This search asks which of 15 crystals that contain ruthenium has a maximum zone-centre phonon frequency without LO shift of 295.0 cm⁻¹, within 20.0 cm⁻¹. We calculate the maximum zone-centre phonon frequency without LO shift with SevenNet-l3i5 in SevenNet, one candidate at a time.

Each candidate already has a volume per atom from earlier calculations. The table collects these values.

| candidate | structure | volume per atom (Å³) |
|---|---|---|
| La2AlRuO6 | P4/mmm | 11.92 |
| PdRuSi2 | P2_1 | 13.55 |
| RuTeS | Cm | 20.71 |
| Al3NiIrRu | P4mm | 13.23 |
| Ba2TiRuO6 | P4/mmm | 13.24 |
| Fe2RuBiO6 | R3 | 12.29 |
| Ti2RuMo | P4/mmm | 15.14 |
| ScFe2RuO6 | R3 | 11.31 |
| CoRuSi2Sb2 | R3m | 17.28 |
| FeRu | P4/mmm | 12.27 |
| CoNiPtRu | Pmmm | 12.79 |
| Ir3RuO8 | Cmmm | 10.95 |
| Al5Ru | I4/mcm | 16.79 |
| ZnRu2Ge | P4/mmm | 14.11 |
| RuWSi3Ge | P4mm | 13.88 |

Earlier results for crystals that contain ruthenium show that those with a larger volume per atom mostly have a lower maximum zone-centre phonon frequency without LO shift. This guides the choice among the candidates.

For RuWSi3Ge, the first candidate, the calculation yields 539.8 cm⁻¹.

Since the value is too high, we move to a larger volume per atom and calculate CoRuSi2Sb2 (17.28 Å³), which yields 288.4 cm⁻¹.

That matches the target of 295.0 cm⁻¹ within the tolerance, and the search ends after two runs.